At which thickness of a film with (001) faces does the ionisation energy of BeO (P4_2/mnm) reach 6.95 eV, within 0.01 eV? We answer this with calculations using PBEsol in Quantum ESPRESSO. Only the following settings can be used in a run: 4, 6.7, 9.4 and 12.1 Å.

The first setting tried is 9.4 Å, which gives 7.01 eV. This is too high. One run does not show which direction to go, so a second run is made at 4 Å. It gives 6.75 eV. The target is between what 4 Å and 9.4 Å give. The next setting, 6.7 Å, lies between them and gives 6.95 eV. No further runs are needed, because this value is within the tolerance. In total, the search took three runs.

The following table summarizes every run above, listed in the sequence in which it was done.

<table>
<tr><th>thickness (Å)</th><th>ionisation energy (eV)</th></tr>
<tr><td>9.4</td><td>7.01</td></tr>
<tr><td>4</td><td>6.75</td></tr>
<tr><td>6.7</td><td>6.95</td></tr>
</table>